In this exercise, the electron affinity of 15 films with (110) faces is calculated one at a time with PBE0@PBE in GPAW until one comes within 0.10 eV of 4.13 eV. The crystal structures were relaxed beforehand with PBEsol, a different method from the one used for these values. The table below lists the band gap of every candidate, taken from earlier calculations.

| candidate | crystal structure | film | band gap (eV) |
|---|---|---|---|
| InP(110) | zinc blende | 6.2 Å | 1.80 |
| BAs(110) | zinc blende | 10.1 Å | 1.79 |
| K2SiF6(110) | Fm-3m | 8.6 Å | 9.66 |
| ZnS(110) | zinc blende | 15.1 Å | 4.28 |
| BaS(110) | rock salt | 6.8 Å | 2.90 |
| MgCdSe2(110) | I-42d | 17.0 Å | 3.39 |
| SiGeO4(110) | I4_1md | 4.3 Å | 5.79 |
| CsI(110) | CsCl type | 12.7 Å | 5.16 |
| Na2BrCl(110) | P4/mmm | 8.7 Å | 6.62 |
| ZrHfO4(110) | I4_1/a | 7.1 Å | 6.31 |
| HfSiO4(110) | I4_1/amd | 4.6 Å | 6.56 |
| AlGaInSb2P(110) | C222_1 | 11.5 Å | 1.94 |
| Ga5In2N7(110) | – | 11 Å, In at the surface | 1.92 |
| GaN(110) | – | 11 Å, Ga at the surface | 3.48 |
| BaZnF4(110) | Cmc2_1 | 8.0 Å | 7.74 |

The choice is guided by earlier results for films with (110) faces, where a smaller electron affinity is mostly found together with a larger band gap.

The first candidate is ZrHfO4(110), with an electron affinity of 1.08 eV. Too low. A smaller band gap is needed, so BAs(110) (1.79 eV) is next, giving 4.06 eV. That is within the tolerance, so this crystal is the answer, found after two runs.